## Finding a crystal of a chosen elastic constant C11 among crystals of space group P-43m that contain selenium

Among 13 crystals of space group P-43m that contain selenium, one with an elastic constant C11 of 57.70 GPa, within 3.00 GPa, is to be found. Candidates are calculated one at a time with PBEsol in VASP 6.6.1.

Values of formation energy from earlier calculations are given for each candidate in the table below.

\begin{tabular}{lr}
\hline
candidate & formation energy (eV/atom) \\
\hline
Mg3Ag2Se4 & -0.7686 \\
Rb4ZrSe4 & -1.2040 \\
Na3CaLuSe4 & -1.1954 \\
Na2Cd3Se4 & -0.6673 \\
Mg3HgSe4 & -0.9535 \\
Rb4HfSe4 & -1.2004 \\
BaNa3LuSe4 & -1.1687 \\
Cd4SeS3 & -0.6001 \\
Rb4TiSe4 & -1.1639 \\
Cu3PSe4 & -0.1139 \\
Mg4TeSe3 & -1.1016 \\
Be4Se3O & -1.0596 \\
Mg3PbSe4 & -0.9384 \\
\hline
\end{tabular}

Among crystals of space group P-43m that contain selenium, a higher formation energy has mostly gone with a higher elastic constant C11 in earlier results. The choice is guided by this.

Be4Se3O is calculated first. Its elastic constant C11 comes out as 160.67 GPa. Above target, so the next candidate has a lower formation energy: Rb4ZrSe4 at −1.2040 eV/atom, giving 30.23 GPa. Linear estimate: a formation energy of about −1.1736 eV/atom. Nearest remaining candidate: BaNa3LuSe4, at −1.1687 eV/atom. Result: 46.35 GPa. The value lies below the target. A higher formation energy is therefore sought, and Mg4TeSe3, at −1.1016 eV/atom, gives 55.30 GPa. This crystal is the one sought, and the search ends.